At which strain along [001] under uniaxial stress does the volume per atom of MnAlGe (P4/nmm) equal 14.247 Å³, within 0.010 Å³? PBEsol calculations in VASP 6.6.1 are used to answer this. Runs are available at -3, -2, -1 and 0 % and at no intermediate or further settings.

Starting at 0 %, the calculated value is 14.383 Å³. It is known that stretching a crystal usually gives it more volume. With the current value too high, this points to -1 % as the next setting. The run gave 14.315 Å³. A straight line through the last two runs reaches the target at about -2.0 %. The nearest available setting is -2 %, which gives 14.249 Å³. The result is within the tolerance, which ends the search. In total, three runs were needed.

The runs described above are listed in the following table in order of execution.

```json
[
  {"strain (%)": 0, "volume per atom (Å³)": 14.383},
  {"strain (%)": -1, "volume per atom (Å³)": 14.315},
  {"strain (%)": -2, "volume per atom (Å³)": 14.249}
]
```